Target minimum optical phonon frequency: 90.44 cm⁻¹, within 3.00 cm⁻¹. Candidates: 11 crystals of space group P-43m. Calculated one by one, PBEsol, the unnamed code.

Bulk modulus of the candidates, from earlier calculations:

```
candidate    bulk modulus (GPa)
B4PN3                     288.6
Si3Sn5                     55.0
Mg3Cu3As4                  71.9
Ti4PdPt3Ge4               162.4
Zn3CdS4                    73.8
In7Au4Sb                   71.1
In4PN3                    109.9
AlIn3N4                   150.6
Ga4Sb3As                   54.9
TaCu3S4                    45.1
Au4SO                     101.4
```

Earlier results on crystals of space group P-43m: bulk modulus and minimum optical phonon frequency mostly rise together. A higher bulk modulus usually means a higher minimum optical phonon frequency. This guides which candidate to try.

Began with AlIn3N4, which gives 118.69 cm⁻¹. Too high. Next comes In4PN3, whose bulk modulus is lower at 109.9 GPa. Its result is 92.70 cm⁻¹. This is the one. We stop here.